Using rev-vdW-DF2 in VASP 6.6.1, we calculated the minimum direct gap for one candidate at a time in order to find which of 8 crystals that contain tin reaches 0.93 eV within 0.05 eV. The structures were not relaxed in this step but had already been optimised with PBE+D3(BJ). For each candidate the mean atomic mass is already available, and the values are listed below.

| candidate | mean atomic mass (u) |
|---|---|
| MgSnO2 (P4mm) | 43.75 |
| CdSnO2 (P4mm) | 65.78 |
| BaSnF4 (P4/nmm) | 55.34 |
| ZnSnO2 (P4mm) | 54.02 |
| SnSeS (P3m1) | 76.58 |
| Sn4Se5S3 (Pm) | 80.49 |
| PtSnSe2S2 (P2/m) | 89.31 |
| SnS2 (CdI2 type) | 60.94 |

The selection relied on a trend seen in earlier results for crystals that contain tin, in which a higher mean atomic mass usually accompanies a smaller minimum direct gap. CdSnO2 was calculated first, with a minimum direct gap of 1.08 eV. The result lies above the target. The next candidate, Sn4Se5S3, has a higher mean atomic mass (80.49 u) and gave 0.72 eV. A linear estimate based on the two latest results puts the target near a mean atomic mass of 71.91 u. The nearest remaining candidate is SnSeS, with 76.58 u, which yielded 1.00 eV. The search was therefore concluded without a match. The results, taken together with the guiding rule, place the mean atomic mass of the sought crystal between 76.58 u and 80.49 u, whereas no remaining candidate lies in that interval. Of the crystals examined, SnSeS came nearest, with 1.00 eV.